# Which thickness of a film with (110) faces gives Al2Ru (I4/mmm) the work function I want

To find the thickness of a film with (110) faces at which the work function of Al2Ru (I4/mmm) comes to 4.488 eV, give or take 0.005 eV, I did a series of LDA runs in SIESTA. All structures come from an earlier relaxation with PBE. The only settings available for runs are 4.5, 8.9, 13.4 and 17.8 Å.

I began with 4.5 Å and got 4.558 eV. The next run uses 13.4 Å and gives 4.468 eV. I chose it because the first run, made at the extreme setting, gave a result that was too high, so only settings on one side were left. Between 4.5 Å and 13.4 Å lies the target, so 8.9 Å is next: 4.487 eV. The target of 4.488 eV is met within the tolerance, and the search stops.